Biaxial strain in the (110) plane required for a given density of YV2BiO8 (I-4m2)

At what biaxial strain in the (110) plane does YV2BiO8 (I-4m2) have a density of 5.379 g/cm³, within 0.009 g/cm³? Calculations with PBEsol in VASP 6.6.1 answer this. Calculations are available only at the following settings: -3, -1.5, 0, +1.5 and +3 %.

The first run, at +1.5 %, gives 5.286 g/cm³.

The value so far is too low. Since stretching a crystal usually lowers its density, the next setting is 0 %, on the side this points to. It gives 5.329 g/cm³.

A straight line through the last two runs reaches the target at about −1.7 %. The nearest available setting is −1.5 %, which gives 5.378 g/cm³.

That result meets the target of 5.379 g/cm³ within the tolerance, so no further runs are needed.